The question is which of 11 crystals that contain bromine has a volume per atom of 24.8 Å³. A tolerance of 0.8 Å³ is allowed. Each candidate is calculated one at a time with PBE in VASP. The mean atomic mass is known for all candidates. The table gives it.

```
candidate                   mean atomic mass (u)
Cu2BrF (Pmmn)                               56.5
CsPbBr3 (cubic perovskite)                 116.0
Cu2IBr (Pmc2_1)                             83.5
Cs4PbBr6 (R-3c)                            110.8
Pd2BiAsBr2 (P2_1)                          109.4
Sr2CuCBr (P4/mmm)                           66.1
SrAgSeBr (P4/nmm)                           88.6
Cu3I2Br (Imm2)                              87.4
GaCuAsBr (I2_12_12_1)                       72.0
LiInBr2 (P4/mmm)                            70.4
SnIBr (P4/nmm)                             108.5
```

The choice rests on earlier results for crystals that contain bromine. There, a higher mean atomic mass mostly comes with a larger volume per atom.

The first candidate is Sr2CuCBr. Its volume per atom comes out as 23.5 Å³.

The value falls short of the target. We pick a higher mean atomic mass. GaCuAsBr has 72.0 u and yields 24.8 Å³.

This matches the target of 24.8 Å³. The crystal sought is found after two runs.